The task is to find the share of Cu replaced by Ag at which the volume per atom of AlCu5 (P2/m) reaches 15.400 Å³, within 0.300 Å³. This is determined by calculations with PBE in Quantum ESPRESSO. Calculations are available only at the following settings: 0, 20, 60, 80 and 100 %.

Run 1 at 80 % gives 16.439 Å³. This is above the target. Since one run does not show which direction to take, a second run is made at 20 %. It gives 13.402 Å³. A straight line through the last two runs reaches the target at about 59 %. The nearest available setting is 60 %, which gives 15.387 Å³. This meets the target of 15.400 Å³ within the tolerance, and the search stops here.